Here we search for the thickness of a film with (001) faces at which the band gap of MgTa2O6 (P4_2/mnm) equals 1.652 eV to within 0.060 eV, using PBEsol in Quantum ESPRESSO 7.5. The settings we can compute are limited to 4.6, 9.2, 13.8 and 18.4 Å.

The starting point is 13.8 Å, with a result of 2.712 eV.

We are above the target but do not yet know which way to go, so we also run at 4.6 Å. That gives 1.617 eV. That is within the tolerance, so the search stops here.